## Finding the biaxial strain in the (100) plane that gives CuH2SO5 (P-1) the wanted effective hole mass

Which biaxial strain in the (100) plane gives CuH2SO5 (P-1) an effective hole mass of 2.388 mₑ, within 0.010 mₑ? Calculations with PBEsol in VASP 6.6.1 settle this. Only -0.8, 0, +0.8 and +1.6 % are available as settings for the runs.

We begin with 0 %, which gives 2.206 mₑ. The value is too low. With only one run we cannot tell the direction, so a second run at +1.6 % follows and gives 2.389 mₑ. With this result inside the tolerance, the search is complete.